# Dependence of the volume per atom of Cs2AgBiCl6 (Fm-3m) on pressure

This section finds the pressure giving Cs2AgBiCl6 (Fm-3m) a volume per atom of 28.6 Å³, within 0.1 Å³, using PBEsol calculations in GPAW 26.7.0. The data set contains runs at 0, 1, 2 and 4 GPa and at no other settings.

Starting value: 30.3 Å³ at 0 GPa. 1 GPa is chosen next. The value so far is too high, and pressure lowers the volume per atom. The run with 1 GPa gives 29.4 Å³. Fitting a straight line to the last two results puts the target near 1.9 GPa. The run at 2 GPa, the closest available setting, gives 28.7 Å³. This value meets the target within the tolerance, and the search is finished after three runs.